### Locating the biaxial strain in the (111) plane that yields a desired density for Si3N4 (I-43d)

We determine the biaxial strain in the (111) plane at which Si3N4 (I-43d) attains a density of 3.24 g/cm³ to within 0.02 g/cm³, using PBE in the unnamed code. Calculations are available only at -3, -1.5, 0, +1.5 and +3 %.

The first run, at 0 %, gives 3.41 g/cm³.

The value obtained so far is too high. It is known that stretching a crystal usually lowers its density, so the search moves to +1.5 % and obtains 3.33 g/cm³.

From a straight line through the last two runs, the target lies near +3.2 %. Running at the nearest setting, +3 %, yields 3.25 g/cm³.

The result is close enough to the target of 3.24 g/cm³, so no further runs are needed.